The goal is to find, among 12 crystals of space group C2/c, a crystal with a band gap of 1.45 eV. A deviation of 0.10 eV is accepted. The band gap of each candidate is computed separately with WC in Quantum ESPRESSO 7.5. The atomic positions and cell shapes were taken from a prior PBE relaxation. The table below lists the mean atomic mass of each candidate, which is already known.

\begin{tabular}{lr}
\hline
candidate & mean atomic mass (u) \\
\hline
K2CO3 & 23.0 \\
TiSiGe & 49.5 \\
CaNiSi2O6 & 25.1 \\
TiSi2O6 & 22.2 \\
Ag2CO3 & 46.0 \\
Cr2Cl5 & 40.2 \\
CaGa4O7 & 35.9 \\
Cr2Br5 & 71.9 \\
AlTlH4 & 39.2 \\
CdNiSi2O6 & 32.3 \\
CaAl4O7 & 21.7 \\
Cr2F5 & 28.4 \\
\hline
\end{tabular}

The choice of candidates follows a trend seen in earlier results for crystals of space group C2/c. In these, a higher mean atomic mass usually comes with a smaller band gap.

First, CaAl4O7 is calculated. The result is 3.89 eV. Too high, so we move to a higher mean atomic mass. The candidate is Ag2CO3, at 46.0 u. The calculation yields 1.40 eV. This crystal meets the requirement. The search ends after two runs.